# YSc2AlN4 (I4/mmm): finding the strain along [100] under uniaxial stress that gives the wanted density

Here we look for a strain along [100] under uniaxial stress that brings the density of YSc2AlN4 (I4/mmm) to 4.664 g/cm³. The tolerance is 0.004 g/cm³. The runs use PBEsol in VASP. Only a fixed set of settings can be run: 0, +1, +2 and +3 %.

At 0 %, the first run gives 4.750 g/cm³. The last value was too high. Since stretching a crystal usually lowers its density, the right move is toward +2 %. The result there is 4.693 g/cm³. A straight line through the last two points meets the target at roughly +3.0 %. So we try +3 % next. The result is 4.664 g/cm³. Good, that is within the tolerance. No more runs are needed.